Determination of the biaxial strain in the (0001) plane that gives Al5As3P2 (R3m) a specified volume per atom

At which biaxial strain in the (0001) plane does the volume per atom of Al5As3P2 (R3m) come to 21.888 Å³, within 0.030 Å³? Calculations with r2SCAN, performed in VASP 6.6.1, are used to answer this. Only the following settings can be evaluated: -1, -0.5, 0, +0.5 and +1 %.

The first run, at -0.5 %, gives 21.704 Å³. The value so far is too low. Since stretching a crystal usually gives it more volume, the next run uses +0.5 %, which gives 22.034 Å³.

Using a linear estimate from the last two runs, the target lies at about +0.06 %. The nearest available setting, 0 %, gives 21.879 Å³. This meets the tolerance, and the search is complete after three runs.